For 13 crystals of space group Fd-3m, the formation energy is not yet known. The crystal that reaches −0.6348 eV/atom, within 0.1000 eV/atom, is located by calculating the candidates successively with SevenNet-l3i5 in SevenNet.

For each of the candidates, the mean nearest-neighbour distance is already known from previous calculations and is shown below.

```
candidate  mean nearest-neighbour distance (Å)
NaTl                                    3.3262
LiZn                                    2.6717
NaSnS2                                  2.7941
NaGe                                    3.0840
Sc2Sn2O7                                2.1012
Cd2Os2O7                                2.0267
LiAl                                    2.7497
TiO2                                    1.8209
CuReO4                                  1.8080
Y2Hf2O7                                 2.1305
Os2Bi2O7                                2.0827
Sc2Hf2O7                                2.1006
Si3N4                                   1.8165
```

For crystals of space group Fd-3m, previous results indicate that the formation energy is mostly higher where the mean nearest-neighbour distance is larger. The choice of the next candidate is based on this trend.

1. Starting with Sc2Hf2O7, one obtains a formation energy of −3.3352 eV/atom.
2. The value lies below the target. The search therefore turns to NaGe, whose mean nearest-neighbour distance of 3.0840 Å is larger, and obtains −0.0227 eV/atom.
3. On a linear estimate from the two most recent results, the target corresponds to a mean nearest-neighbour distance near 2.9023 Å. The closest remaining candidate is NaSnS2, at 2.7941 Å. Its result is −0.6845 eV/atom.

Its value lies within the tolerance, and this crystal is accordingly the one that was sought. The search required three runs.